Among 12 films with (100) faces, one is to be found whose electron affinity equals 7.248 eV within a tolerance of 0.200 eV. The candidates are calculated one after another, with PBE+D3(BJ) in SIESTA. Prior to these calculations, each crystal structure was relaxed with PBEsol.

The table below lists the band gap of the candidates, taken from earlier calculations.

```
candidate	crystal structure	film	band gap (eV)
BaLa2Cl8(100)	C2/m	4.2 Å	3.80
RbGeCl3(100)	P2_1/m	10.9 Å	3.81
Mg3TeSeS(100)	Imm2	10.7 Å	2.26
AlIn2Sb3(100)	I-4m2	9.1 Å	0.80
Cs3I2Br(100)	Cmmm	12.6 Å	3.70
GeSnO4(100)	Cmmm	12.9 Å	0.72
MgZn3S4(100)	Pmn2_1	7.7 Å	3.24
AlIn2P3(100)	Imm2	8.1 Å	1.43
AlGa2As3(100)	Imm2	4.0 Å	1.75
GeO2(100)	rutile	13.3 Å	1.81
Ba2CaB2O6(100)	C2/m	4.2 Å	2.53
Al2GaAs3(100)	I-4m2	10.1 Å	0.77
```

For films with (100) faces, earlier results indicate that the electron affinity is mostly smaller where the band gap is larger. This trend is used in choosing the next candidate.

A first calculation is made for MgZn3S4(100), giving 2.863 eV. The value lies below the target. A candidate with a smaller band gap is therefore needed, and GeSnO4(100), with 0.72 eV, is calculated, giving 7.114 eV. For GeSnO4(100), a value of 7.114 eV is found, which meets the target. The search is therefore complete after two runs.